Of 8 crystals that contain magnesium, one is sought whose formation energy is -2.006 eV/atom, within 0.070 eV/atom. Runs use PBE in VASP, one candidate after another. The table lists the mean nearest-neighbour distance for each candidate, taken from earlier calculations.

| candidate | structure | mean nearest-neighbour distance (Å) |
|---|---|---|
| MgCdTeS | R3m | 2.6270 |
| Mg2TiGeO6 | Cc | 1.8327 |
| Mg2ZnCdAgAu | P-6m2 | 2.7678 |
| MgCd3SeS3 | P3m1 | 2.5462 |
| Mg3Te2Se | P6_3mc | 2.7007 |
| MgZn2CdO4 | P3m1 | 2.0145 |
| MgPb2F6 | P-3m1 | 2.2975 |
| MgZn3CoO5 | Imm2 | 2.1387 |

Among crystals that contain magnesium, a larger mean nearest-neighbour distance has mostly gone with a higher formation energy in earlier results. The search uses this as a guide, within crystals that contain magnesium.

Starting with MgCdTeS, the result is -0.810 eV/atom.

Above the target, so the search moves to a smaller mean nearest-neighbour distance. MgZn3CoO5, with 2.1387 Å, gives -1.423 eV/atom.

That is too high, so next comes a crystal with a smaller mean nearest-neighbour distance: Mg2TiGeO6, at 1.8327 Å. It gives -2.521 eV/atom.

A straight line through the last two results puts the target at a mean nearest-neighbour distance of about 1.9762 Å. Of those left, MgZn2CdO4 comes nearest (2.0145 Å) and gives -1.600 eV/atom.

The search has come to an end with no match for -2.006 eV/atom. Judging by the results and the rule behind the search, the mean nearest-neighbour distance ought to be between 1.8327 Å and 2.0145 Å. None of the untried candidates sits in that band. Of those tried, MgZn2CdO4 was nearest, with -1.600 eV/atom.